Which of these 10 crystals of space group C2/m has a maximum zone-centre phonon frequency without LO shift of 222 cm⁻¹, give or take 20 cm⁻¹? One candidate at a time, MACE-MPA-0 calculations in MACE 0.3.16 answer that. For each candidate, the mean nearest-neighbour distance is available from earlier calculations:

| candidate | mean nearest-neighbour distance (Å) |
|---|---|
| Ti2VCrC4 | 2.0744 |
| Cr2FeAuO4 | 2.0075 |
| Zr3CN2 | 2.3029 |
| Nb4V2C3 | 2.1222 |
| AlGa4N5 | 2.0972 |
| Hf4Al6AgAu | 2.7810 |
| HfTa2Mo2C5 | 2.1965 |
| YTaO4 | 1.9888 |
| Ta2Mo3 | 2.7195 |
| ZnPb4Te5 | 3.0538 |

Going by earlier results for crystals of space group C2/m, those with a larger mean nearest-neighbour distance mostly have a lower maximum zone-centre phonon frequency without LO shift. This guides which one to try. First up is Nb4V2C3, which gives 609 cm⁻¹. That is too high, so a crystal with a larger mean nearest-neighbour distance comes next: Ta2Mo3, whose mean nearest-neighbour distance is 2.7195 Å. It gives 219 cm⁻¹. So Ta2Mo3 does it, giving 219 cm⁻¹, after two runs.